Search for the strain along [001] under uniaxial stress that gives SiGeO4 (I4_1md) the wanted uniaxial stress

Calculations with rigid-ion Morse (LAMMPS) were used to establish which strain along [001] under uniaxial stress brings the uniaxial stress of SiGeO4 (I4_1md) to 8.69 GPa, with a tolerance of 0.90 GPa. At -2, -1, +1 and +2 %, and at no other setting, runs could be performed.

A value of 4.28 GPa is obtained in the first run, at +1 %.

Given that more stretching needs more tensile stress, and that the value so far is too low, the next setting is +2 %. It gives 8.09 GPa. That is close enough to 8.69 GPa, and the search concludes after two runs.